At which biaxial strain in the (001) plane does the density of NaCuO (I4/mmm) come to 3.47 g/cm³, within 0.01 g/cm³? Calculations with RPBE in SIESTA are used to answer this. Runs can be performed at -3.6, -2.4, -1.2 and 0 %, and at no other setting.

At −2.4 %, the first run yields 3.53 g/cm³.

It is known that stretching a crystal usually lowers its density. As the value was too high, the search moved to −1.2 %, and the result was 3.47 g/cm³.

The deviation from the target is within the tolerance. The search therefore ends.